Which of 15 crystals of space group P3m1 that contain bismuth has a minimum optical phonon frequency of 15.3 cm⁻¹, within 3.0 cm⁻¹? The minimum optical phonon frequency is calculated for one candidate at a time with PET-OMat-S in UPET. Values of the bulk modulus are already available for all candidates from earlier calculations and are summarized in the following table.

```
candidate    bulk modulus (GPa)
Al2InBi3                     35
InNi3AuBi                   116
Ga2InBi2P                    38
MnCrBiP                      63
CoRhBiAs                    122
GaAuBi2                      37
Ga3BiSbP                     46
NiCuSnBi                     83
GaTlBi2                      30
LaZnAuBi2                    41
Al3BiSbP                     51
In2Ni2Bi                     71
In2Pd2Bi                     76
InCuAuBi                     70
Al3Ga3BiAs5                  56
```

Earlier results for crystals of space group P3m1 that contain bismuth show that those with a higher bulk modulus mostly have a higher minimum optical phonon frequency. This tendency guides the choice among the candidates. The search begins with Al3Ga3BiAs5. Its minimum optical phonon frequency is 31.8 cm⁻¹. The value exceeds the target, so we turn to a lower bulk modulus and calculate LaZnAuBi2 (41 GPa), which yields 43.9 cm⁻¹. The calculation for LaZnAuBi2 does not follow the rule of thumb, since the result moves away from the target. Other factors besides the bulk modulus matter, so we continue. Since the result is too high, the next candidate should have a lower bulk modulus. We choose GaTlBi2, with 30 GPa, and obtain 18.3 cm⁻¹. The search thus ends with this crystal, which meets the target within the tolerance.